Among 13 crystals of space group I-4m2, I look for one with a band gap of 1.630 eV, allowing 0.200 eV either way. Each candidate is calculated separately with HSE06@PBE in GPAW. The crystal structures used here had already been relaxed with PBE. As a guide, here is the known mean atomic mass of each candidate.

```
candidate  mean atomic mass (u)
Zn2CdO3                   48.53
ZrHfSi2O8                 37.82
Al2GaAs2P                 50.75
ZrSiO4                    30.55
ZnCd2S3                   64.40
ZnCd2Se3                  87.85
Al2GaP3                   36.10
Si4GeC5                   24.50
MgZn2O3                   33.84
KAlH4                     11.69
LuTaSi2O8                 45.01
Al3AsP2                   36.30
Cd3Se2S                   87.87
```

Within crystals of space group I-4m2, the earlier data show that a higher mean atomic mass usually means a smaller band gap. This guides which crystal I look at next. The first candidate is KAlH4. Its band gap comes out as 4.735 eV. Since the value is too high, I choose a crystal with a higher mean atomic mass, namely Al2GaAs2P at 50.75 u. Its result is 2.034 eV. If I draw a straight line through the last two results, the target falls at a mean atomic mass of about 56.59 u. The closest remaining candidate is ZnCd2S3, at 64.40 u, and it yields 2.196 eV. The result for ZnCd2S3 moved away from the target, against the rule of thumb, so the mean atomic mass is not all that counts. I carry on with the search. Since the value is too high, I choose a crystal with a higher mean atomic mass, namely ZnCd2Se3 at 87.85 u. Its result is 1.452 eV. This crystal meets the requirement, so no further candidates need to be checked.